Using Quantum ESPRESSO 7.5 and LDA, we sought the strain along [0001] under uniaxial stress at which the band gap of LaGaO3 (R-3c) comes to 3.268 eV, with a tolerance of 0.004 eV. All crystal structures had been relaxed with PBE before these calculations. The calculations are limited to -0.75, 0, +0.75 and +1.5 %.

A first calculation at 0 % yields 3.252 eV.

This falls short of the target, but a single run cannot show the direction. At -0.75 %, the second run yields 3.270 eV.

The target, 3.268 eV, is met within tolerance, and the search ends.

By interpolation, the value 3.268 eV itself lies at about -0.667 %.